The aim is to find the biaxial strain in the (001) plane that brings the in-plane stress of AlGa2P3 (I-4m2) to -2.1 GPa, with a tolerance of 0.2 GPa. Runs were done with PBEsol in VASP. Only a fixed set of settings can be used for the runs, namely -1.5, -0.75, +0.75 and +1.5 %.

The initial run was done at -0.75 % and yields -1.0 GPa.

The value so far is too high. Since more stretching needs more tensile stress, the next run uses -1.5 %, which gives -2.1 GPa. That lies within the tolerance, and no further runs were needed.